The aim here is to find the biaxial strain in the (0001) plane at which CaCu5 (P6/mmm) has a density of 6.701 g/cm³, to within 0.005 g/cm³, using PBEsol in VASP. The calculations are limited to a fixed set of settings, namely 0, +0.5, +1 and +1.5 %.

We start at 0 %, which gives 6.808 g/cm³.

So far the value is too high. Since stretching a crystal usually lowers its density, the next run moves to the side that this points to, with +1 %, and gives 6.737 g/cm³.

A linear estimate from the last two results puts the target near +1.51 %. We therefore run at +1.5 %, the closest available setting, and obtain 6.701 g/cm³.

The result falls within the tolerance, which completes the search in three runs.